Using PBEsol in GPAW, I look for the pressure at which the density of CrRuCN (P6_3mc) equals 8.32 g/cm³, within 0.01 g/cm³. I can only run the calculations at 0, 2.5, 5 and 7.5 GPa, so the answer must be picked from these settings.

At 5 GPa, the first result is 8.46 g/cm³. The current result is too high. I use the fact that pressure raises the density to choose the side, and run 2.5 GPa. The result is 8.39 g/cm³. By a straight line through the two most recent points, the target lies at about 0.0 GPa. At 0 GPa, the closest setting I can use, I get 8.32 g/cm³. This is within the tolerance of the target, so I stop here after three runs.